Search for a target shear modulus among crystals that contain tin

For 13 crystals that contain tin, the question is which one reaches a shear modulus of 30.98 GPa within 3.00 GPa. One candidate after another is calculated with LDA, using CP2K. For each candidate, the formation energy is known from earlier calculations and is given here.

| candidate | formation energy (eV/atom) |
|---|---|
| TiSnSe4 (P3m1) | -0.698 |
| ZrSnSe2S2 (P2/m) | -0.939 |
| Ge4Sn (I-4m2) | 0.043 |
| SnPb2TeS2 (C2/m) | -0.454 |
| Si3SnC2 (P321) | 0.313 |
| TiSnSe4 (P-3m1) | -0.706 |
| LaSnPb2 (P4/mmm) | -0.550 |
| Si4Ge6SnPb (Pmm2) | 0.081 |
| Si4GeSnC2 (I-4) | 0.243 |
| Ge2Sn (P3m1) | 0.057 |
| SnPb2TeS2 (C2/c) | -0.444 |
| La2SnPbO6 (R-3) | -2.566 |
| SnPb2SeS2 (I4/mmm) | -0.537 |

Earlier results for crystals that contain tin show that those with a higher formation energy mostly have a higher shear modulus, and this guides the choice.

Calculation begins with Si3SnC2, which gives 102.49 GPa.

Too high a result leads to ZrSnSe2S2, a candidate with a lower formation energy (-0.939 eV/atom). The calculation gives 20.74 GPa.

Joining the last two results by a straight line gives a formation energy of roughly -0.782 eV/atom for the target. With a formation energy of -0.706 eV/atom, TiSnSe4 (P-3m1) is the closest of those left, and its result is 22.37 GPa.

This is too low, so a crystal with a higher formation energy comes next: SnPb2TeS2 (C2/m), whose formation energy is -0.454 eV/atom. It gives 32.11 GPa.

The search concludes with SnPb2TeS2 (C2/m), whose value of 32.11 GPa meets the target.